Among 9 crystals of three elements, we seek one whose elastic constant C44 is 91 GPa, to within 3 GPa. Runs in UPET 0.3.1 with PET-OMat-S give the elastic constant C44 candidate by candidate. Earlier calculations give the volume per atom of each candidate:

```
candidate,volume per atom (Å³)
MnFe4Co3 (Im-3m),11.34
TaSN (P4/nmm),12.93
CaRu4Sb12 (Im-3),24.39
ZrWSi (P3m1),18.34
K3Na3Bi2 (P-6m2),39.61
Fe6CuPt (P4/mmm),12.31
CoNiGe4 (R-3m),15.27
CaMg4Sc (P-6m2),25.67
TaVGe2 (R-3m),17.03
```

The choice follows a trend seen in earlier results for crystals of three elements. Those with a larger volume per atom mostly have a lower elastic constant C44.

The first calculation treats CaMg4Sc and yields 15 GPa.

The result stays under the target. The next candidate, Fe6CuPt, has a smaller volume per atom (12.31 Å³) and gives 93 GPa.

This is the crystal sought. The search takes two runs in all.